# Matching a target formation energy within a set of crystals that contain hafnium

Which of 15 crystals that contain hafnium has a formation energy of -3.329 eV/atom (tolerance 0.100 eV/atom)? Candidates are evaluated sequentially with PBEsol in VASP. The mean atomic mass of each candidate is known beforehand and listed below.

| candidate | mean atomic mass (u) |
|---|---|
| HfGe2SnO6 (I4/m) | 54 |
| Hf2TiRuO8 (C222) | 53 |
| HfV2WN2 (P4mm) | 82 |
| Hf2InC (P6_3/mmc) | 121 |
| HfTiTaNbN4 (P2/m) | 70 |
| Hf3Nb2C2N3 (Imm2) | 79 |
| Sr2HfSnO6 (P4/m) | 57 |
| ZrHfTi2O8 (Cm) | 41 |
| ZrHfCo3NiSi4 (P2) | 62 |
| HfGe2SnO8 (P2/m) | 48 |
| Hf2AlCu (P4/mmm) | 112 |
| HfSnN2 (Ima2) | 81 |
| HfSe4C (C2/m) | 84 |
| Hf4Sn3 (P6/mmm) | 153 |
| HfTiB2 (Pmn2_1) | 62 |

The selection is guided by earlier results for crystals that contain hafnium: in these, mean atomic mass and formation energy mostly increase together.

Starting with Hf2InC, the formation energy is -0.791 eV/atom. This is above the target, so the next candidate has a lower mean atomic mass: HfGe2SnO8, with a mean atomic mass of 48 u. It gives -2.191 eV/atom. Since the result is too high, the next candidate has a lower mean atomic mass. ZrHfTi2O8, with 41 u, gives -3.354 eV/atom. As this result lies within tolerance of the target value, this crystal is the one sought.